For YN (rock salt), which biaxial strain in the (111) plane gives a volume per atom of 14.70 Å³, to within 0.02 Å³? Calculations with BEEF-vdW, run in VASP 6.6.1, will tell us. Calculations can only be run at the following settings: -1.5, -1, -0.5 and 0 %.

At -1 %, the first calculation gives 14.60 Å³. The current value is too low, and stretching a crystal usually gives it more volume. This points towards 0 %, where the result is 14.82 Å³. A linear estimate from the last two runs puts the target at about -0.55 %. The nearest setting we can use is -0.5 %, giving 14.71 Å³. This is within the tolerance, so the search stops here.